Aim of these runs: find the biaxial strain in the (0001) plane at which the mean nearest-neighbour distance of YSc2N3 (P-3m1) comes to 2.2799 Å within 0.0040 Å. Method: PBEsol, program: VASP 6.6.1. I can only run the calculations at -4.5, -3, -1.5 and 0 %.

The first setting I try is 0 %. Result: 2.2872 Å.
The last result is too high, and stretching a crystal usually moves its atoms apart. I therefore chose -3 % as the next setting. Result: 2.2518 Å.
Since the target falls between -3 % and 0 %, the next run is at -1.5 %, which gives 2.2694 Å.
Between -1.5 % and 0 % there is no further setting to try. Their results bracket 2.2799 Å, but neither falls within the tolerance. I note 0 % as the closest, with 2.2872 Å, and a linear estimate of about -0.6 % for where 2.2799 Å would be reached.